Among 16 films with (0001) faces, we search for an ionisation energy of 4.770 eV, with a tolerance of 0.200 eV. The ionisation energy is calculated for one candidate after another, with PBE in VASP. For each candidate, the band gap is already known from earlier calculations. The table shows these values.

\begin{tabular}{lrrr}
\hline
candidate & crystal structure & film & band gap (eV) \\
\hline
Al2Rh4S9(0001) & – & 8 Å, Al at the surface & 0.836 \\
Al2GaBiO6(0001) & – & 9 Å, Bi at the surface & 3.339 \\
ZnSnO3(0001) & R-3 & 4.8 Å & 2.374 \\
SrCd2P2(0001) & P-3m1 & 14.6 Å & 0.700 \\
HfC(0001) & P6\_3/mmc & 11.6 Å & 0.356 \\
Sn(0001) & P6\_3/mmc & 7.7 Å, H-capped & 0.146 \\
Al5Ga2N7(0001) & – & 15 Å, Ga at the surface & 2.196 \\
TlMo3Te3(0001) & P6\_3/m & 9.2 Å & 0.190 \\
Na3Sb(0001) & P6\_3/mmc & 19.1 Å & 0.485 \\
TiZnO3(0001) & R-3 & 9.4 Å & 3.130 \\
K3P(0001) & P6\_3/mmc & 15.2 Å & 0.241 \\
Sc2Al5N7(0001) & – & 15 Å, Sc at the surface & 2.220 \\
La2O3(0001) & P-3m1 & 12.4 Å & 4.042 \\
MgSnO3(0001) & R-3 & 19.0 Å & 2.682 \\
LaCl3(0001) & P6\_3/m & 8.8 Å & 3.649 \\
In2S3(0001) & R-3c & 8.9 Å & 1.790 \\
\hline
\end{tabular}

Among films with (0001) faces, a larger band gap mostly goes with a higher ionisation energy. This is known from earlier results. It guided my choice. The search begins with LaCl3(0001). Its ionisation energy is 7.216 eV. The value is too high, so the next crystal needs a smaller band gap. We try In2S3(0001) (1.790 eV) and get 6.836 eV. This is too high. So we pick a crystal with a smaller band gap: Sn(0001), with 0.146 eV. It gives 4.739 eV. The value is close enough to 4.770 eV. This crystal is the answer.